A shortest interatomic distance of 3.69 Å, within 0.01 Å, is targeted for Na (bcc) by varying the isotropic strain. All runs were made in the unnamed plane-wave code with PBE. Only a fixed set of settings can be used for the runs, namely -2.5, 0, +1.5 and +3 %.

Starting at 0 %, the result is 3.64 Å.

The value so far is too low. Since stretching the lattice lengthens the bonds, the next run uses +1.5 %, which gives 3.69 Å. The result is close enough to the target of 3.69 Å, and two runs were needed in total.